This section follows a search for the share of Ga replaced by Al at which the mean nearest-neighbour distance of Ga3In3As4P2 (C222) equals 2.4924 Å within 0.0009 Å, using MACE-MPA-0 in MACE 0.3.16. It is worth keeping in mind that the runs are limited to a fixed set of settings, namely 0, 33.3, 66.7 and 100 %.

We start at 66.7 % and obtain 2.4954 Å. The result is too high, but from one point we cannot yet see the direction. A second run at 0 % gives 2.5094 Å. The value moved away from the target, so the next setting is 100 %, on the opposite side. The result is 2.4921 Å. Since this lies within the tolerance, no further runs are needed. In total the search took three runs. Between the runs, an interpolation places the exact value of 2.4924 Å at about 97.0 %.

For reference, the runs described in this section are gathered below, listed in the order in which they were performed.

| share replaced (%) | mean nearest-neighbour distance (Å) |
|---|---|
| 66.7 | 2.4954 |
| 0 | 2.5094 |
| 100 | 2.4921 |